## Selection from crystals of three elements by volume per atom

Among 12 crystals of three elements, one with a volume per atom of 11.58 Å³ within 0.60 Å³ is searched for. Each candidate is calculated in turn with PET-OMAD-S using UPET 0.3.1.

The candidates are listed with their known mean atomic mass.

```
candidate,mean atomic mass (u)
Fe3RuC4 (R3),39.58
TiZnO3 (R-3),32.25
Al2HgTe4 (P-42m),109.28
GeSn2Se4 (C2/m),89.42
Zr3TiN4 (Pmmm),47.20
Sc6AlN7 (R-3m),28.20
GaW4S8 (F-43m),81.66
In2AuP3 (P3m1),86.59
Ta2Pt6Si (P-6),173.38
GaAlN2 (Cm),31.18
NbNO (I4_1md),40.97
SrSnO2 (P2_1/m),59.58
```

The choice is guided by a trend seen in earlier results for crystals of three elements: the mean atomic mass and the volume per atom mostly rise together.

For GaAlN2, the first candidate, the volume per atom comes out as 10.92 Å³.

Too low. A higher mean atomic mass is chosen next, that of TiZnO3 (32.25 u), which yields 10.23 Å³.

The result for TiZnO3 moved away from the target, against the rule of thumb, so the mean atomic mass is not all that counts. The search is continued. Since the value is too low, Fe3RuC4 is calculated next for its higher mean atomic mass of 39.58 u. The result is 8.54 Å³.

The value for Fe3RuC4 departs from the target despite the rule of thumb, indicating that the mean atomic mass is not decisive by itself. The search proceeds. Since the value is too low, SrSnO2 is calculated next for its higher mean atomic mass of 59.58 u. The result is 20.09 Å³.

A straight line through the last two points meets the target at a mean atomic mass of about 44.84 u. The nearest remaining crystal is Zr3TiN4 (47.20 u), which gives 11.22 Å³.

The crystal sought is thus identified after five runs.